## Screening crystals of space group Imma for a set band gap

Using LDA in VASP, we calculate the band gap of 9 crystals of space group Imma, one at a time, until we find one at 0.66 eV within 0.05 eV. From earlier calculations, we already know the volume per atom of each candidate. The table below lists these values.

| candidate | volume per atom (Å³) |
|---|---|
| ScAlMgO4 | 10.42 |
| MgCdPbO4 | 12.92 |
| MgSn2O4 | 13.41 |
| AgPtPb | 19.19 |
| GeSnTe2 | 27.98 |
| ScAlN2 | 9.63 |
| MgSi2O4 | 10.31 |
| MgGe2O4 | 11.22 |
| RbVCrO6 | 12.61 |

Earlier results for crystals of space group Imma show that those with a larger volume per atom mostly have a smaller band gap. We use this to guide the choice among the candidates. The first candidate is MgCdPbO4, and its band gap comes out at 0.00 eV. That is too low, so next we take a crystal with a smaller volume per atom: ScAlN2, whose volume per atom is 9.63 Å³. It gives 0.66 eV. So this crystal is the one we were searching for, and we can stop here.